Searching crystals that contain magnesium for a wanted formation energy

The task is to find, among 11 crystals that contain magnesium, a crystal whose formation energy is −0.72 eV/atom to within 0.09 eV/atom. The formation energy is computed with MACE-MPA-0 in MACE, one crystal after another.

The mean nearest-neighbour distance of every candidate is already known from previous calculations. The values are collected here:

```
candidate           mean nearest-neighbour distance (Å)
MgZnO2 (Pmmm)                                    2.1319
Mg4ZrSnO8 (F-43m)                                2.0276
Mg2SnO4 (spinel)                                 2.0239
Li4MgPbO4 (C2/m)                                 1.9959
Mg3ZnO4 (Pmmm)                                   2.1276
MgAs2O6 (P4_2/mnm)                               1.8842
MgSi2GeP4 (I-4)                                  2.3373
Mg3Cd2Te2Se3 (R3m)                               2.6864
MgZn2Hg2O5 (C2/m)                                2.1502
Mg3Zn5O8 (C2)                                    1.9678
CaMg4Sc (F-43m)                                  3.1815
```

In earlier work on crystals that contain magnesium, crystals with a larger mean nearest-neighbour distance mostly had a higher formation energy. We rely on this trend, within crystals that contain magnesium, to pick the next candidate.

Our first candidate, Mg3ZnO4, gives −2.49 eV/atom.

The result is below target, so CaMg4Sc, with a larger mean nearest-neighbour distance of 3.1815 Å, is next. It gives −0.01 eV/atom.

The value exceeds the target, so Mg3Cd2Te2Se3, with a smaller mean nearest-neighbour distance of 2.6864 Å, comes next and gives −0.88 eV/atom.

So the search finds nothing. Taken together, the results and the search rule say the mean nearest-neighbour distance of the wanted crystal should lie between 2.6864 Å and 3.1815 Å. When we check the candidates still left, none lies in that range. For the record, the best result was −0.88 eV/atom, for Mg3Cd2Te2Se3.